# Pressure as a handle on the mean nearest-neighbour distance of Cs2SrV4O12 (P4/mmm)

Task: find the pressure at which the mean nearest-neighbour distance of Cs2SrV4O12 (P4/mmm) reaches 1.912 Å, within 0.002 Å. Each trial is a PBE calculation in SIESTA 5.4.2. Runs can only be set up at the following settings: 0, 1.5, 3 and 6 GPa.

At 3 GPa, the first run gives 1.893 Å.

So far the result is too low, and it is known that pressure usually brings the atoms closer together. The search therefore continues with 0 GPa and obtains 1.911 Å.

With this, the result is within the tolerance and we stop after two runs.